The aim is to find the strain along [11-20] under uniaxial stress at which BN (P6_3/mmc) has a minimum direct gap of 3.439 eV, to within 0.007 eV. I use rev-vdW-DF2 in Quantum ESPRESSO 7.5. The settings I can compute are limited to -2.4, -1.2, 0, +1.2 and +2.4 %.

Starting at 0 %, I get 3.527 eV. This is too high. A single run does not tell me the direction, so I add a run at +1.2 % and get 3.490 eV.

Fitting a straight line to the last two runs, I expect the target near +2.9 %. The run at +2.4 %, the nearest option, gives 3.439 eV. That is within the tolerance, so the search ends here.